The question is which of 11 crystals that contain indium has a formation energy of −0.5034 eV/atom, within 0.0300 eV/atom. The formation energy is calculated with MACE-MPA-0 in MACE 0.3.16, one candidate at a time. Earlier calculations give the following volumes per atom for the candidates:

```
candidate      structure  volume per atom (Å³)
YScInN3             I4mm                  13.2
InSe                Pnnm                  28.8
AlGaIn2As3P          R3m                  25.7
AlIn5As2P4            Cm                  26.4
ScInO3          P6_3/mmc                  13.2
In3SbTe2            Immm                  30.0
Al2InBSb2AsP        Pmm2                  24.2
ZrInNi2         P6_3/mmc                  16.3
InCu3O2             Cmme                  15.8
Al2Ga2InAs2P3         Cm                  22.9
InAlN2             P-6m2                  13.0
```

A rule of thumb from earlier work on crystals that contain indium: where the volume per atom is larger, the formation energy is mostly higher. This guides the choice here.

I started with AlIn5As2P4, which gives −0.2900 eV/atom. That is too high, so the next candidate should have a smaller volume per atom: Al2InBSb2AsP, with 24.2 Å³. It gives −0.0077 eV/atom. That goes against the rule of thumb: Al2InBSb2AsP is further from the target, so the volume per atom alone doesn't decide it. To bring the value down, the next candidate needs a smaller volume per atom. That is Al2Ga2InAs2P3, with 22.9 Å³, which gives −0.4267 eV/atom. We are above the target, so I chose InCu3O2, which has a smaller volume per atom (15.8 Å³). The calculation gives −0.5105 eV/atom. So this crystal is the one, found after four runs.